Looking among crystals of space group I-42m for one with a given volume per atom

The search covers 11 crystals of space group I-42m, looking for a volume per atom of 10.27 Å³ within 0.50 Å³, and each candidate is calculated individually with MACE-MPA-0 in MACE. The mean atomic mass is already known for every candidate and is listed below.

| candidate | mean atomic mass (u) |
|---|---|
| KHf2BiO6 | 70.11 |
| ZrNb2SnO8 | 43.64 |
| Si3Ge4Sn | 61.69 |
| Ge7Sn | 78.39 |
| LaScAl2O6 | 33.38 |
| HfTa3Se8 | 112.76 |
| LaSc2BiO6 | 53.38 |
| KLaHf2O6 | 63.10 |
| Cs3TaO8 | 58.97 |
| AlInAg2Se4 | 84.18 |
| In2CdGeP4 | 67.32 |

Among crystals of space group I-42m, earlier results indicate that a higher mean atomic mass usually goes with a larger volume per atom. That trend is used to guide the search.

1. The first candidate is AlInAg2Se4, and its volume per atom comes out at 27.12 Å³.
2. As the result lies above the target, the search continues with LaScAl2O6, where the mean atomic mass is lower at 33.38 u, and obtains 10.45 Å³.

The result for LaScAl2O6 is 10.45 Å³, close enough to 10.27 Å³, so the search stops there after two runs.